The question is which of 11 crystals of space group I4/mmm has a mean nearest-neighbour distance of 1.7825 Å, within 0.0400 Å. We calculate the mean nearest-neighbour distance one candidate at a time with revTPSS in VASP 6.6.1. Here is the known mean atomic mass for every candidate.

| candidate | mean atomic mass (u) |
|---|---|
| Mg3Zn2O5 | 28 |
| SrPd2As2 | 90 |
| Ta3Pd2 | 151 |
| Sc2GaN3 | 34 |
| Sc2BC2 | 25 |
| Co3NiSi8 | 38 |
| Sr2ZrO4 | 47 |
| Sr2PbO4 | 64 |
| Cs2Rb2Br2O | 88 |
| NbAl3 | 43 |
| SnPb4Se5 | 134 |

Earlier work on crystals of space group I4/mmm gives a useful rule of thumb: higher mean atomic mass, mostly larger mean nearest-neighbour distance. That is what steers the next pick.

1. Starting with Sr2ZrO4, we get a mean nearest-neighbour distance of 2.1777 Å.
2. That is too high, so we move to a crystal with a lower mean atomic mass: Sc2BC2, at 25 u. It gives 1.7859 Å.

This crystal fits the requirement, which wraps up the search after two runs.